Sought is a crystal among 13 films that contain oxygen whose ionisation energy lies within 0.2 eV of 7.7 eV. Calculations use HSE06 in Quantum ESPRESSO 7.5, one candidate after another. All structures come from an earlier relaxation with r2SCAN, a different method.

From earlier calculations, the candidates have the band gaps shown in the table.

\begin{tabular}{lrrr}
\hline
candidate & crystal structure & film & band gap (eV) \\
\hline
CaMoO4(001) & I4\_1/a & 5.7 Å & 5.12 \\
LaCuSO(100) & P4/nmm & 7.9 Å & 2.76 \\
ZrTiO4(001) & P2\_1 & 5.1 Å & 4.16 \\
LiScO2(001) & P4\_12\_12 & 9.9 Å & 4.60 \\
Al2O3(11-20) & R3m & 9.0 Å & 5.07 \\
La2O3(0001) & P-3m1 & 6.2 Å & 5.07 \\
YScO3(010) & P2\_1/m & 5.6 Å & 4.17 \\
BaO(001) & rock salt & 8.4 Å & 2.94 \\
LaVO4(110) & I4\_1/amd & 5.3 Å & 4.84 \\
TiSiO4(010) & Pmc2\_1 & 15.3 Å & 4.72 \\
CaSO4(001) & Cmcm & 3.5 Å & 6.43 \\
Sr2PdO3(010) & Immm & 4.0 Å & 2.11 \\
SiO2(001) & rutile & 6.7 Å & 4.34 \\
\hline
\end{tabular}

Guide for the choice: in earlier results for films that contain oxygen, the ionisation energy is mostly higher where the band gap is larger.

The first candidate is BaO(001), with an ionisation energy of 3.8 eV. Since the value is too low, the search moves to a larger band gap. The choice is CaMoO4(001) (5.12 eV), which gives 8.5 eV. By a linear estimate from the last two results, the target lies at a band gap near 4.75 eV. Closest among the rest is TiSiO4(010), at 4.72 eV, which gives 7.6 eV. Here the crystal meets the target of 7.7 eV, and no further candidates need checking.